At which biaxial strain in the (001) plane does the minimum direct gap of CaF2 (fluorite) come to 6.90 eV? The answer is found by calculations with PBE in GPAW 26.7.0. A deviation of up to 0.04 eV is accepted. Calculations are restricted to the settings 0, +1.5, +3 and +4.5 %.

Run one uses 0 %. It yields 7.37 eV. With +1.5 %, the second run gives 7.13 eV. It is chosen because the first run, made at the end of the range, gave a value that is too high. Only one side of the range was left to search. Fitting a straight line to the last two runs gives an estimate of +2.9 %. The run is made at +3 %, the nearest available setting. The result is 6.88 eV. The result is close enough to the target. The search finishes after three runs.